The aim of this search is the share of Al replaced by Sc that brings the volume per atom of AlGaO3 (Cm) to 10.424 Å³ within 0.080 Å³. All runs use PBEsol in the unnamed plane-wave code. My runs are restricted to 0, 25, 50, 75 and 100 %.

My first calculation was at 75 %. The result is 11.261 Å³. The value is too high so far. With only one point the direction is unknown, so next I calculated at 100 % and got 11.663 Å³.

Fitting a line to the last two runs puts the target at about 23 %, so I went to 25 % as the nearest setting. It gives 10.424 Å³. This meets the target within the tolerance, so I concluded the search after three runs.